Question: at which biaxial strain in the (0001) plane does the phonon-limited hole mobility at 300 K in the strained plane of Al2AsP (P3m1) reach 248.13 cm²/(V s), within 9.00 cm²/(V s)? Answered by calculations with PBEsol in Quantum ESPRESSO. For the mobility, the bands were fitted to HSE06 in VASP, and the electron–phonon couplings come from a GGA in Quantum ESPRESSO. Given: calculations can be carried out at 0, +1.2, +2.4 and +3.6 % and at no intermediate or further setting.

Starting at 0 %: 312.64 cm²/(V s). Since the first run already sat at an end of the range and came out too high, every remaining candidate lies on one side of it. Next: +1.2 %. Result: 246.69 cm²/(V s). This is within the tolerance, and the search ends.